Biaxial strain in the (0001) plane and the mean nearest-neighbour distance of TaWSe2S2 (P-6m2)

PBE+D3(BJ) calculations in VASP 6.6.1 locate the biaxial strain in the (0001) plane that gives TaWSe2S2 (P-6m2) a mean nearest-neighbour distance of 2.500 Å, within 0.002 Å. The setup permits calculations at -1.5, 0, +1.5 and +3 % and at no other settings.

A first calculation at +1.5 % returns 2.511 Å. The current result is too high, and stretching a crystal usually moves its atoms apart. The search therefore tries −1.5 % next and obtains 2.491 Å. A linear estimate from the last two results points to roughly −0.2 %, so the next run goes to 0 %, the closest available setting, and returns 2.501 Å. This is close enough to 2.500 Å to meet the tolerance, so no further runs follow.